Using PBE in VASP 6.6.1, we calculate the volume per atom of one candidate after another from 13 crystals of space group P-43m that contain oxygen until one comes within 0.3 Å³ of 14.5 Å³. For each candidate we already know the mean atomic mass, as listed below.

```
candidate,mean atomic mass (u)
Ta4O,148
TaSiO4,46
GaO5,25
Zn4SeO3,49
Mg4BrO3,28
ZnCd3O4,58
Mn3GeO4,38
Zn4SO3,43
GaO4,27
AlBiO4,50
LiMo3O4,45
Sr4O3,57
MgZn3O4,36
```

Earlier results for crystals of space group P-43m that contain oxygen show that those with a higher mean atomic mass mostly have a larger volume per atom. This guides the choice of the next candidate.

1. Starting with TaSiO4, we obtain a volume per atom of 11.8 Å³.
2. That is too low, so the next candidate is a crystal with a higher mean atomic mass: Sr4O3, whose mean atomic mass is 57 u. It gives 26.9 Å³.
3. Assuming a straight line through the last two results gives an estimated mean atomic mass of 48 u. Of the candidates still open, Zn4SeO3, with 49 u, is closest. It gives 14.6 Å³.

This crystal meets the requirement, and the search is complete.